## Reaching a wanted density in MgB2 (P6/mmm): a scan of the strain along [1-100] under uniaxial stress

At which strain along [1-100] under uniaxial stress does the density of MgB2 (P6/mmm) come to 2.619 g/cm³, within 0.005 g/cm³? This is answered with calculations using PBE in VASP. At settings other than 0, +1.5, +3 and +4.5 %, no runs could be done.

The search begins at 0 %, and the result there is 2.649 g/cm³. Up to this point the value was too high. It is known that stretching a crystal usually lowers its density, so the search moved to +1.5 % and obtained 2.619 g/cm³. This is within the tolerance, so the search ended after two runs.